This part records a search among 12 crystals of space group Cm for a formation energy of -0.3924 eV/atom, within 0.0800 eV/atom. Each candidate was calculated on its own with PBEsol in Quantum ESPRESSO.

From earlier calculations I already have the volume per atom of every candidate. They are listed here:

| candidate | volume per atom (Å³) |
|---|---|
| ScAl2B5N8 | 7.86 |
| Sc3Al2BN6 | 11.91 |
| Si5GeSn2 | 23.51 |
| Ga4AsP3 | 20.73 |
| Sn2Bi2Te4Se | 32.81 |
| HfIn2GeO7 | 13.97 |
| In2SbAs | 31.24 |
| Al2GaInO6 | 10.81 |
| Al2Ga3InP6 | 21.01 |
| Ga2In4As3P3 | 24.85 |
| HfCd2SiO6 | 11.05 |
| ZnBeHgTe3 | 27.72 |

For crystals of space group Cm, the earlier data suggest a pattern: the volume per atom and the formation energy mostly rise together. So when I needed a higher formation energy, I looked at candidates with a larger volume per atom.

First I calculated HfCd2SiO6 and got -2.1827 eV/atom. To bring the value up, I turned to a crystal with a larger volume per atom. That was ZnBeHgTe3, at 27.72 Å³, which gave -0.2656 eV/atom. A linear estimate from the last two results points to a volume per atom of about 26.62 Å³. Among those left, Ga2In4As3P3 with 24.85 Å³ comes closest, and its result was -0.2277 eV/atom. Against the rule of thumb, Ga2In4As3P3 took the value further from the target. The volume per atom evidently does not decide everything, but I continued the search. To bring the value down, I turned to a crystal with a smaller volume per atom. That was Si5GeSn2, at 23.51 Å³, which gave 0.1154 eV/atom. With Si5GeSn2 the value moved away from the target, which the rule of thumb did not predict. The volume per atom is not the whole story, and I continued. Since the result was too high, the next candidate needed a smaller volume per atom. I chose Ga4AsP3, with 20.73 Å³, and got -0.3792 eV/atom. The value is close enough to -0.3924 eV/atom, so this crystal is the one I wanted, found after five runs.